Task: find the isotropic strain at which BeSe (zinc blende) has a volume per atom of 16.41 Å³, give or take 0.08 Å³. Each run uses r2SCAN in the unnamed code. The available settings are -4.88, -1.99, -1.56, 0 and +4.89 %. No others can be run.

The first run is at 0 %. It gives 17.19 Å³. So far the value is too high. Since a stretched lattice has more volume per atom, the search moves to -1.56 %. The result is 16.40 Å³. This is within the tolerance, so the search ends. Between the runs, interpolation gives about -1.540 % for exactly 16.41 Å³.